To find which of 12 sheets that contain molybdenum reaches an energy above the bulk of 0.51 J/m² within 0.01 J/m², the candidates are calculated in turn with PET-OMAD-S+D3(BJ) in UPET 0.3.1. For each candidate, the mean nearest-neighbour distance is already known from previous calculations and is listed below.

| candidate | form | mean nearest-neighbour distance (Å) |
|---|---|---|
| WMoSe2S2 | 3 layers | 2.4223 |
| WMoTe2S2 | 3 layers | 2.4947 |
| Mo3SeS5 | 2 layers | 2.3918 |
| Mo3Se2S4 | single layer | 2.4075 |
| CdMoTeO6 | 2 layers | 1.8855 |
| MoTeS | 4 layers | 2.4946 |
| WMo2S6 | single layer | 2.3851 |
| MoSe2 | 2 layers | 2.5025 |
| MoTeSe | 4 layers | 2.5723 |
| ZrMoTeO8 | 2 layers | 1.8276 |
| WMoTeSe3 | 2 layers | 2.5398 |
| Mo2SeS3 | single layer | 2.4011 |

Earlier results for sheets that contain molybdenum show that those with a larger mean nearest-neighbour distance mostly have a higher energy above the bulk. The next candidate is chosen with this in mind.

The first candidate is Mo2SeS3, with a calculated energy above the bulk of 0.85 J/m².

The last result exceeds the target, so CdMoTeO6 is calculated next, with a smaller mean nearest-neighbour distance of 1.8855 Å. It gives 0.75 J/m².

To bring the value down, the next candidate should have a smaller mean nearest-neighbour distance. The choice is ZrMoTeO8, at 1.8276 Å, which gives 0.51 J/m².

With this result inside the tolerance, the crystal is identified, and the workflow stops after three runs.